Target: a minimum direct gap of 2.0 eV for LiGaS2 (P3m1), within 0.1 eV, reached by adjusting the thickness of a film with (11-20) faces. Each run is a PBEsol calculation in Quantum ESPRESSO. No settings other than 3.8, 7.6, 11.4 and 15.2 Å are available for runs.

The first run is made at 3.8 Å. Result: 3.2 eV. The result from the first run, made at one end of the settings, is too high. The search is thus confined to one side, and 11.4 Å follows. The value obtained is 1.6 eV. Since the target falls between the results at 3.8 Å and 11.4 Å, a setting between them, 7.6 Å, is tried. It gives 2.0 eV. This is close enough to the target. The search was completed in three runs.

The runs are collected in the following table, in the order in which they were carried out.

```
thickness (Å)  minimum direct gap (eV)
3.8                                3.2
11.4                               1.6
7.6                                2.0
```